## Locating a target volume per atom for Al2AsP (P3m1) by scanning the biaxial strain in the (0001) plane

The target is a volume per atom of 21.16 Å³ (within 0.03 Å³) for Al2AsP (P3m1). Calculations with MACE-MPA-0+D3(BJ) in MACE 0.3.16 locate the required biaxial strain in the (0001) plane. Runs are available at -0.75, 0, +0.75 and +1.5 % and at no intermediate values.

At 0 %, the initial calculation yields 21.37 Å³. Because stretching a crystal usually gives it more volume, a result that is too high points to -0.75 % as the next setting. This run gives 21.17 Å³. Agreement with the target of 21.16 Å³ is within the tolerance, which concludes the search after two runs.